I need the biaxial strain in the (001) plane at which ZnCdCu4Sn2S8 (C2) has a minimum direct gap of 0.198 eV, with a tolerance of 0.007 eV. To find it I ran LDA calculations in SIESTA 5.4.2 at several settings. Structural relaxation was done separately, with HSE06, before the calculations reported here. For this check, calculations are possible at -2, -1, 0, +1 and +2 % only, and I cannot add intermediate settings.

A first calculation at 0 % yields 0.283 eV. That is too high, and one run does not tell me which direction to go, so I tried +2 % next. It gives 0.203 eV. The result is within tolerance of the target, so no further runs are needed. Total: two runs.